Search among 12 crystals that contain sulfur for one with a volume per atom of 21.3 Å³, with a tolerance of 0.6 Å³. The volume per atom of each candidate is calculated in turn, with PBE in VASP.

Already available for every candidate is the mean atomic mass, listed here.

```json
[
  {"candidate": "ZnCdSe4S2", "structure": "P1", "mean atomic mass (u)": 70},
  {"candidate": "TaAlP2SO12", "structure": "Cc", "mean atomic mass (u)": 29},
  {"candidate": "KHfS2", "structure": "P-6m2", "mean atomic mass (u)": 70},
  {"candidate": "ScGaSI2", "structure": "P4/mmm", "mean atomic mass (u)": 80},
  {"candidate": "MgBe2S3", "structure": "P4/mmm", "mean atomic mass (u)": 23},
  {"candidate": "Hf3SnS8", "structure": "R-3m", "mean atomic mass (u)": 76},
  {"candidate": "BeAu2S2", "structure": "P4/mmm", "mean atomic mass (u)": 93},
  {"candidate": "NiS3", "structure": "Cu3Au type", "mean atomic mass (u)": 39},
  {"candidate": "Nb2WS2", "structure": "P-6m2", "mean atomic mass (u)": 87},
  {"candidate": "Na3S2", "structure": "P-3m1", "mean atomic mass (u)": 27},
  {"candidate": "Zr2S3", "structure": "R32", "mean atomic mass (u)": 56},
  {"candidate": "CsPtS", "structure": "P-6m2", "mean atomic mass (u)": 120}
]
```

Among crystals that contain sulfur, a higher mean atomic mass has mostly gone with a larger volume per atom in earlier results, so the choice is made with that in mind. For BeAu2S2, the first candidate, the calculated volume per atom is 25.1 Å³. With the value too high, ZnCdSe4S2 comes next for its lower mean atomic mass of 70 u, and it gives 29.6 Å³. Moving on, since the result for ZnCdSe4S2 went away from the target and does not fit the tendency. The mean atomic mass does not settle everything. With the value too high, Na3S2 comes next for its lower mean atomic mass of 27 u, and it gives 23.3 Å³. Too high. Next is MgBe2S3, which has a lower mean atomic mass (23 u), giving 20.8 Å³. This is the crystal we were looking for, so the search stops here.